## Strain along [11-20] under uniaxial stress as a route to a target uniaxial stress in AlCuAg2 (P3m1)

At what strain along [11-20] under uniaxial stress does the uniaxial stress of AlCuAg2 (P3m1) reach 0.666 GPa within 0.200 GPa? Runs with PET-MAD-S 1.6 in UPET settle this. Calculations are available only at -1.6, -0.8, +0.8 and +1.6 %, so the answer must be chosen from these settings.

Starting at +1.6 % gives 1.468 GPa.

Because more stretching needs more tensile stress, a value that is too high calls for a move to +0.8 %. That setting gives 0.796 GPa. This agrees with the target of 0.666 GPa within the tolerance, so the search ends after two runs.